Worked solution: a target surface energy among films with (0001) faces

Problem: which of 10 films with (0001) faces has a surface energy of 2.54 J/m², within 0.10 J/m²? I calculate the surface energy with r2SCAN in VASP, one candidate at a time.

Here is the mean nearest-neighbour distance of each candidate as known from earlier calculations.

```
candidate       crystal structure    film  mean nearest-neighbour distance (Å)
BaPb3(0001)                  R-3m   5.7 Å                                 3.33
HfTi3(0001)              P6_3/mmc   9.3 Å                                 2.79
BaSn3(0001)              P6_3/mmc   5.4 Å                                 3.19
Zr3N2(0001)                  R-3c   7.8 Å                                 2.15
Li3Ga2(0001)                 R-3m   9.2 Å                                 2.57
Cu3Sn(0001)              P6_3/mmc   8.5 Å                                 2.60
Te(0001)                   P3_121   7.9 Å                                 2.68
WMo2(0001)              CdI2 type  13.6 Å                                 2.64
Al4CoIr2(0001)               R-3m  19.9 Å                                 2.49
Ti3N2(0001)                  R-3c   4.8 Å                                 1.94
```

I choose using a trend from earlier results for films with (0001) faces: where the mean nearest-neighbour distance is larger, the surface energy is mostly lower.

First I calculate Te(0001): 0.55 J/m². Too low. I move to a smaller mean nearest-neighbour distance and choose Ti3N2(0001) (1.94 Å), which gives 2.99 J/m². The straight line through the last two results crosses the target at a mean nearest-neighbour distance of about 2.08 Å. I therefore calculate Zr3N2(0001) (2.15 Å), which gives 2.57 J/m². That matches the target of 2.54 J/m² within the tolerance, so I stop here.